We seek a crystal among 10 crystals that contain silicon with a band gap of 4.7 eV, within 0.1 eV. The band gap is computed for one candidate at a time. The calculations use HSE06@PBE in GPAW 26.7.0. A separate relaxation with PBE gave the crystal structures. For every candidate, the mean atomic mass is already known. It is listed below.

| candidate | structure | mean atomic mass (u) |
|---|---|---|
| ZrSiGe3SnN8 | Pm | 40.57 |
| SiGeO4 | P6_3 | 27.45 |
| Li8SiGeO8 | Amm2 | 15.79 |
| SiPbO3 | cubic perovskite | 56.66 |
| SiGeSnO6 | P2 | 35.05 |
| Si3SnO8 | Pmmm | 27.58 |
| Si5Sn | Cmc2_1 | 43.19 |
| Zr2Si3GeN8 | Pm | 32.24 |
| MgSiN2 | P3m1 | 20.10 |
| Mg2SiGeN4 | Pc | 25.67 |

The choice rests on earlier results for crystals that contain silicon. There, a higher mean atomic mass mostly comes with a smaller band gap.

First candidate: ZrSiGe3SnN8, with a band gap of 2.6 eV.

This is too low. So a crystal with a lower mean atomic mass comes next. That is Mg2SiGeN4, with a mean atomic mass of 25.67 u. It gives 4.7 eV.

The result meets 4.7 eV. So this crystal is the answer.